**Selection of a crystal with a specified density from crystals of three elements**

The question addressed was which of 11 crystals of three elements attains a density of 7.2 g/cm³, within 0.1 g/cm³. The density was calculated successively for single candidates, using r2SCAN with GPAW 26.7.0.

The mean atomic mass, already known for each candidate, is listed in the following table.

| candidate | mean atomic mass (u) |
|---|---|
| GaInSb2 (P4/mmm) | 107 |
| ZnCd2Te3 (Pm) | 112 |
| SnPb3Se4 (Pmm2) | 132 |
| VWC (Pna2_1) | 82 |
| TlCu2Se2 (I4/mmm) | 98 |
| InAgO2 (R-3m) | 64 |
| Na2HgO2 (I4/mmm) | 56 |
| ZrWSi4 (P2) | 65 |
| MnTlF3 (cubic perovskite) | 63 |
| NaScO2 (R-3m) | 25 |
| GaAlN2 (P-4m2) | 31 |

For crystals of three elements, it was found earlier that the density is mostly higher where the mean atomic mass is higher. This trend is used in selecting candidates.

The search was started with GaAlN2. Its density was found to be 4.7 g/cm³. Since the last result was too low, a candidate with a higher mean atomic mass was taken. For InAgO2 (64 u), 7.2 g/cm³ was obtained. This crystal is therefore the one that was sought, and the search is ended.